I want the thickness of a film with (11-20) faces at which the electron affinity of Mg2Cd2TeSe3 (P3m1) reaches 4.062 eV, within 0.030 eV. I calculate it with PBE in VASP 6.6.1. The available settings are 4.4, 6.6, 8.8 and 11 Å, and nothing in between.

Starting point 8.8 Å. Result: 3.979 eV. That is below the target. I cannot yet tell the direction, so I run 11 Å as well. Result: 4.051 eV. This is close enough to 4.062 eV. The search ends after two runs.